The biaxial strain in the (001) plane is varied until the calculated density of Ta2W2Mo3 (C2/m) comes within 0.020 g/cm³ of 15.075 g/cm³. All runs use EAM in LAMMPS 22 Jul 2025. The admissible settings for a run are limited to -2.4, -1.6, -0.8 and 0 %.

The first run, at 0 %, gives 14.806 g/cm³. At this stage the result was too low. It is known that stretching a crystal usually lowers its density. Accordingly, the search moved to -0.8 %, where the calculated value was 14.940 g/cm³.

A linear estimate from the last two runs places the target near -1.61 %. The closest available setting is -1.6 %, which gives 15.071 g/cm³. As this is within the tolerance of the target value, no further runs were made. The search required three runs.